The goal is a formation energy of -2.27 eV/atom, to within 0.09 eV/atom, among 15 crystals that contain oxygen. Candidates are calculated one after another with LDA in CP2K. Earlier calculations give the following mean nearest-neighbour distances for the candidates.

| candidate | structure | mean nearest-neighbour distance (Å) |
|---|---|---|
| Si3GeO8 | P3m1 | 1.60 |
| ZnCd2SnO4 | Pmm2 | 2.04 |
| CaIn2O4 | spinel | 2.19 |
| Sc2Ge2O5 | P-3m1 | 2.16 |
| CuPbO2 | P4mm | 2.03 |
| AlIn3O6 | R3 | 1.98 |
| FePbO2 | P4/mmm | 2.35 |
| ZrSiN2O | Cm | 1.76 |
| ZnPbO2 | Pmma | 2.06 |
| SnO | wurtzite | 2.17 |
| TiO2 | Fd-3m | 1.79 |
| Bi4NClO4 | C2/m | 2.30 |
| TiO2 | P4_2/mnm | 1.93 |
| LaTiSnO6 | I-4 | 1.99 |
| CaHgSO | P6_3mc | 2.28 |

Among crystals that contain oxygen, a larger mean nearest-neighbour distance has mostly gone with a higher formation energy in earlier results, and the search uses this.

We start with Sc2Ge2O5 and obtain -2.41 eV/atom. The result is below the target. We move to a larger mean nearest-neighbour distance and take CaIn2O4 (2.19 Å), which gives -2.24 eV/atom. This crystal matches the target value -2.27 eV/atom, so the search stops after two runs.